For Si3GeO8 (Cmmm), the biaxial strain in the (001) plane is varied until the density reaches 4.82 g/cm³ within 0.01 g/cm³. Each run is a PBEsol calculation in VASP. At present, the runs are limited to -0.5, 0, +0.5 and +1 %.

The search opens with a run at 0 %, which gives 4.78 g/cm³.

It is known that stretching a crystal usually lowers its density. With the current value too low, the next setting is -0.5 %, and it gives 4.82 g/cm³. That result is close enough to 4.82 g/cm³, and the search stops after two runs.